For Cd4Te3Se (P3m1), the biaxial strain in the (0001) plane was sought at which the density equalled 5.56 g/cm³ to within 0.01 g/cm³. All runs used r2SCAN in VASP. Runs were restricted to -2, -1, 0, +1 and +2 %.

The starting point was -2 %. The result was 5.76 g/cm³.

Because stretching a crystal usually lowers its density, and because the value so far was too high, the search continued with -1 %. This run gave 5.69 g/cm³.

A straight line through the last two runs reached the target at about +0.9 %. The nearest available setting was +1 %, which gave 5.56 g/cm³.

This was within the tolerance, and the search ended after three runs.

A complete log of the runs, in order of execution, follows.

```
strain (%)  density (g/cm³)
-2                     5.76
-1                     5.69
1                      5.56
```